This memo tracks a search: for KBiO2 (R-3m), what pressure brings the mean nearest-neighbour distance to 2.486 Å within 0.003 Å? Each run uses r2SCAN+D3(BJ) in VASP. The choice is restricted to the settings we can actually run, which are 0, 2.5, 5 and 7.5 GPa.

Starting point: 5 GPa, which gives 2.469 Å. So far the result is too low. We know that pressure usually brings the atoms closer together, so that points to 2.5 GPa as the next setting. It gives 2.487 Å.

Good enough: it is inside the tolerance band around 2.486 Å, so no further runs are needed. An interpolation between the runs gives about 2.64 GPa as the setting for exactly 2.486 Å.